Runs in GPAW with PBEsol are used to find the biaxial strain in the (001) plane at which the density of Al2Ni2CuAg (Amm2) comes to 6.151 g/cm³, to within 0.020 g/cm³. No setting other than 0, +1.2, +2.4 and +3.6 % can be run.

At 0 %, the first calculation gives 6.357 g/cm³. The value so far is too high. Since stretching a crystal usually lowers its density, the next setting is +1.2 %, on the side this points to. It gives 6.245 g/cm³. A straight line through the two latest points meets the target at roughly +2.2 %. Next is +2.4 %, the nearest available, giving 6.140 g/cm³. That is within the tolerance, so the search ends here.